For Ir (fcc), the share of Ir replaced by Rh is varied until the density comes within 0.500 g/cm³ of 18.999 g/cm³, with each setting calculated in Quantum ESPRESSO at the PBEsol level. Calculations can be performed only at 0, 25, 50, 75 and 100 %.

The first run is made at 25 % and gives 20.285 g/cm³.

With the value too high and the direction unknown, the next run is placed at 0 %, where 22.724 g/cm³ is found.

To reverse the last change, which led away from the target, the next run is placed at 75 %. The result is 15.237 g/cm³.

The runs at 25 % and 75 % lie on either side of the target, so an intermediate setting of 50 % is used. This gives 17.788 g/cm³.

The search ends without a match. Between 25 % and 50 %, which are neighbours among the available settings, the target of 18.999 g/cm³ is crossed, yet both results fall outside the tolerance. 50 % comes closest, giving 17.788 g/cm³. Linear interpolation places the target at about 38 %.